Using PET-MAD-S 1.6 in UPET 0.3.1, we calculate the elastic constant C44 of 11 crystals that contain scandium one by one until a value of 53.69 GPa, within 5.00 GPa, is found. The following table lists the formation energy of the candidates, taken from earlier calculations.

```
candidate	structure	formation energy (eV/atom)
YSc2P3	P4/mmm	-1.729
ScAuSe2	P3m1	-1.052
Sc2InN3	P4/mmm	-1.443
Sc2AlGaN4	R3m	-1.489
ScAl2Ga3N6	P3m1	-1.166
ScAl4InN6	P3m1	-1.345
Sc5PN4	I4/m	-1.926
ScRu	CsCl type	-0.570
YSc3AlN5	R3m	-1.939
CaScAgN2	R3m	-0.678
Sc2AlN3	P-3m1	-1.927
```

Earlier results for crystals that contain scandium link a higher formation energy to a lower elastic constant C44 in most cases, and the candidates are chosen accordingly.

Sc2AlN3 is calculated first and gives an elastic constant C44 of 156.06 GPa.

Being above the target, the result calls for a higher formation energy. The next candidate, ScAuSe2 at -1.052 eV/atom, gives 7.77 GPa.

Drawing a straight line through the last two points gives a formation energy of about -1.323 eV/atom for the target. ScAl4InN6, with -1.345 eV/atom, is the nearest of those left and gives 68.38 GPa.

The linear estimate from the last two results places the target near a formation energy of -1.274 eV/atom. The closest remaining candidate is ScAl2Ga3N6, at -1.166 eV/atom, which yields 56.92 GPa.

The search is thus complete after four runs, with this crystal as the result.